The aim is to find the thickness of a film with (100) faces at which the net spin moment per atom of VCrPt4 (C2/m) reaches 0.58 μB, within 0.01 μB. Calculations with PBE in VASP are used. Results can be obtained for 4.2, 8.4, 12.6 and 16.8 Å, but not for intermediate or other settings.

The first run, at 12.6 Å, gives 0.45 μB. This lies below the target. To find the direction, a second run is made at 16.8 Å, which gives 0.39 μB.

The direction was wrong. A run on the other side, at 8.4 Å, gives 0.58 μB. This is within tolerance of the target, 0.58 μB, and the search ends after three runs.